For Li2MnO3 (C2/m), the strain along [010] under uniaxial stress is sought at which the transverse strain equals -0.17 % to within 0.03 %. The runs are done with LDA in VASP. Runs are available only at -1.6, -0.8, +0.8 and +1.6 %.

The first run, at -1.6 %, gives 0.33 %. It is known that a crystal that is stretched in one direction usually shrinks across it. The value so far being too high, +0.8 % was chosen next and gave -0.16 %. This is within the tolerance. The search ends after two runs.